The aim here is to find the share of Ge replaced by Si at which the volume per atom of MgGeN2 (Pna2_1) reaches 10.849 Å³, within 0.060 Å³. Calculations with PET-OMat-S in UPET 0.3.1 provide the answer. Runs are available at 0, 25, 50, 75 and 100 % and at no other settings.

The search begins at 0 %, where the result is 12.086 Å³. The search began at the edge of the range, where the result turned out too high. That narrowed the options to settings on one side only, and the following run, with 25 %, gives 11.764 Å³. On a linear estimate, the target lies at about 96 %. The nearest setting that can be used is 100 %, and it gives 10.853 Å³. The result sits close enough to the target to count as a hit, and the search finishes after three runs.